We look for a crystal among 13 crystals that contain indium whose maximum zone-centre phonon frequency without LO shift is 598.4 cm⁻¹, to within 20.0 cm⁻¹. Candidates are calculated one by one with SevenNet-l3i5 in SevenNet. The mean nearest-neighbour distance of each candidate is known from earlier calculations and is listed below.

```
candidate	mean nearest-neighbour distance (Å)
AlGa2InS6 (Cm)	2.32
ScGaInN3 (P3m1)	2.24
InCuTe2 (R-3m)	2.88
Ti3In (P6_3/mmc)	2.93
MnGaInO4 (R3m)	2.04
Sc6In2O (Fm-3m)	2.44
InCuSe2 (R-3m)	2.70
ScInCu2O4 (C2/m)	1.93
Al2GaInO6 (R3)	1.94
GaInCd3O6 (R3m)	2.17
GaInP2 (P-4m2)	2.45
In4SbAs2P (R3m)	2.67
ScZn2InO5 (P6_3/mmc)	2.02
```

Among crystals that contain indium, a larger mean nearest-neighbour distance has mostly gone with a lower maximum zone-centre phonon frequency without LO shift in earlier results. We use this to pick the next candidate.

1. Starting with Sc6In2O, we obtain 329.9 cm⁻¹.
2. The value lies below the target. The next candidate, Al2GaInO6, has a smaller mean nearest-neighbour distance of 1.94 Å and yields 670.0 cm⁻¹.
3. A linear estimate from the last two results points to a mean nearest-neighbour distance of about 2.05 Å. The closest candidate left is MnGaInO4, at 2.04 Å. It gives 573.2 cm⁻¹.
4. A straight line through the two latest results meets the target at a mean nearest-neighbour distance of about 2.01 Å, so the next candidate is ScZn2InO5, at 2.02 Å. It yields 606.4 cm⁻¹.

So this is the crystal that was looked for, and no further candidates need to be checked.